**Screening crystals that contain phosphorus for a target estimated Vickers hardness**

One candidate at a time, LDA calculations in VASP give the estimated Vickers hardness of 9 crystals that contain phosphorus, until one reaches 6.4 GPa within 0.1 GPa. For each candidate, the mean nearest-neighbour distance is already known from earlier calculations:

| candidate | structure | mean nearest-neighbour distance (Å) |
|---|---|---|
| In3AsP2 | P6_3mc | 2.543 |
| B3SbAsP | Imm2 | 2.052 |
| Al3SbAsP | Imm2 | 2.454 |
| Al3As2P | I-4m2 | 2.406 |
| Ga3SbAsP | Imm2 | 2.436 |
| In3As2P | I-4m2 | 2.575 |
| Al2GaSbP2 | P3m1 | 2.395 |
| In5SbAs2P2 | I-4m2 | 2.593 |
| In2SbP | P-4m2 | 2.620 |

Earlier results for crystals that contain phosphorus show that those with a larger mean nearest-neighbour distance mostly have a lower estimated Vickers hardness. The search uses this to choose the next candidate.

First calculated is Al3SbAsP. Its estimated Vickers hardness comes out as 5.7 GPa. The result is too low, so the next candidate has a smaller mean nearest-neighbour distance: Ga3SbAsP, with 2.436 Å. It gives 6.4 GPa. The value meets the target 6.4 GPa within the tolerance, so this crystal is the result of the search.